# Screening crystals that contain molybdenum by volume per atom

The aim is to identify, among 10 crystals that contain molybdenum, a crystal with a volume per atom of 9.870 Å³ within 0.300 Å³, calculating the volume per atom of one candidate after another with r2SCAN in VASP. The candidates are listed below together with their known mean atomic mass.

```
candidate          mean atomic mass (u)
Ru2Mo2CN3 (P3m1)                     56
NiRu2Mo (P-6m2)                      89
WMo3C4 (P6_3/mmc)                    65
Mo3Sb2 (R-3m)                       106
Sr3Mo2O7 (I4/mmm)                    47
TiMo2N3 (P-6m2)                      47
VMoC2 (P4/mmm)                       43
HfWMo2N4 (P2/m)                      76
TaNbMo2As8 (Pm)                      89
MoSi2C3 (P3m1)                       31
```

Earlier results for crystals that contain molybdenum show that those with a higher mean atomic mass mostly have a larger volume per atom, and this guides the choice of candidates.

The calculation for WMo3C4, the first candidate, yields a volume per atom of 10.503 Å³.

The value is too high, which points to a lower mean atomic mass. The next choice, Ru2Mo2CN3 at 56 u, yields 10.412 Å³.

Since the result lies above the target, the next candidate should have a lower mean atomic mass. The crystal TiMo2N3, with 47 u, gives 9.956 Å³.

The search ends with TiMo2N3, whose result of 9.956 Å³ is within the tolerance. It took three runs.